## Picking a crystal by minimum direct gap from among crystals of two elements

The question here is which of 9 crystals of two elements has a minimum direct gap of 2.592 eV, within 0.070 eV. We calculate the minimum direct gap one candidate at a time with WC in GPAW. We took the structures as relaxed with rev-vdW-DF2 and did not relax them again.

To guide the choice we have the mean atomic mass for all candidates, as listed here.

| candidate | structure | mean atomic mass (u) |
|---|---|---|
| SnSe | Pnma | 98.84 |
| BN | P6_3/mmc | 12.41 |
| GeSe | Pnma | 75.80 |
| MoTe2 | P6_3/mmc | 117.05 |
| WTe2 | P6_3/mmc | 146.35 |
| GaN | P6_3/mmc | 41.87 |
| AlN | P6_3/mmc | 20.49 |
| WSe2 | P6_3/mmc | 113.93 |
| WS2 | P6_3/mmc | 82.65 |

For crystals of two elements, earlier results suggest that a higher mean atomic mass mostly goes with a smaller minimum direct gap. That tells us which candidate to try.

We begin with WS2. The calculation gives 1.788 eV. This is below the target. The next crystal is GaN, whose mean atomic mass of 41.87 u is lower. It gives 1.753 eV. With GaN we actually got further from the target, which the rule of thumb didn't predict. Clearly the mean atomic mass doesn't decide everything. With the value below the target, BN is tried next for its lower mean atomic mass of 12.41 u. The result is 3.490 eV. A straight line through the two latest results crosses the target at a mean atomic mass of about 27.64 u. So we pick AlN, with 20.49 u, and get 2.551 eV. This is the one, so we stop the search here.